Which of these 12 films with (010) faces has an electron affinity of 4.31 eV, within 0.06 eV? We calculate the electron affinity for one candidate at a time, using PBEsol in Quantum ESPRESSO.

Earlier calculations give us the band gap of every candidate, listed here:

\begin{tabular}{lrrr}
\hline
candidate & crystal structure & film & band gap (eV) \\
\hline
YScIn2N4(010) & – & 9 Å, Y at the surface & 1.406 \\
Mg2ZnHgSe4(010) & Cm & 4.2 Å & 2.324 \\
PbSO3(010) & P2\_1/m & 10.6 Å & 3.082 \\
SiGeSn(010) & Cm & 4.2 Å, H-capped & 1.825 \\
AlIn2P3(010) & Imm2 & 12.2 Å & 1.223 \\
Sn3PbO8(010) & Cmmm & 6.8 Å & 0.675 \\
Al3Ga2InAs6(010) & Cm & 12.2 Å & 0.867 \\
MgHf2O5(010) & Cmcm & 10.3 Å & 3.465 \\
Cd3HgTe4(010) & Cm & 9.2 Å & 1.359 \\
Ga6As5P(010) & Cm & 11.9 Å & 0.841 \\
SnS(010) & Pnma & 6.0 Å & 0.659 \\
Hg2TeSe(010) & Pmc2\_1 & 7.7 Å & 0.401 \\
\hline
\end{tabular}

Here is a helpful pattern from earlier results: among films with (010) faces, the electron affinity mostly falls as the band gap rises. So we let the band gap guide our choice.

We start with AlIn2P3(010). Its electron affinity comes out as 4.07 eV. That is too low, so next we try a crystal with a smaller band gap: Al3Ga2InAs6(010), whose band gap is 0.867 eV. It gives 4.29 eV. This is the one we were after, with the target of 4.31 eV met, and the search ends after two runs.